**Matching a target net spin moment per atom within a set of films that contain palladium**

We search 15 films that contain palladium for one with a net spin moment per atom of 2.048 μB to within 0.060 μB, running PBE calculations in SIESTA one candidate at a time.

From earlier calculations we already know the density of states near the Fermi level of each candidate:

| candidate | crystal structure | film | DOS within 0.2 eV of the Fermi level (states/eV per atom) |
|---|---|---|---|
| Fe2CoPd(110) | P4/mmm | 7.8 Å | 0.831 |
| CoNi3PdPt(100) | – | 13 Å, Pd at the surface | 1.394 |
| Ni5Pd(100) | C2/m | 6.2 Å | 1.961 |
| Ni3Pd(100) | Pmmn | 4.2 Å | 1.908 |
| CoPd(111) | – | 8 Å, Pd at the surface | 0.912 |
| CoNiPd(11-20) | P3m1 | 5.3 Å | 1.241 |
| CoNi2Pd(010) | C2/m | 7.8 Å | 1.387 |
| NiPd(10-10) | P-3m1 | 9.3 Å | 1.633 |
| Co3PdPt2(110) | – | 11 Å, Pd at the surface | 1.351 |
| Co2Pd(10-10) | CdI2 type | 11.4 Å | 1.069 |
| FeCoPd2(110) | Pmmm | 4.4 Å | 1.126 |
| MnCo2Pd(110) | P4mm | 3.9 Å | 1.173 |
| Ni2Pd(111) | – | 12 Å, Pd at the surface | 1.484 |
| FePd(11-20) | R-3m | 8.2 Å | 0.866 |
| Co2PdPt(110) | Pmmm | 4.4 Å | 1.329 |

Among films that contain palladium, a higher density of states near the Fermi level has mostly gone with a smaller net spin moment per atom in earlier results, which helps us decide what to try.

The search begins with CoNiPd(11-20), which gives 0.990 μB. We need to go up, so we try a lower density of states near the Fermi level: Fe2CoPd(110) at 0.831 states/eV per atom, which gives 2.008 μB. This is close enough, so the search ends with this crystal after two runs.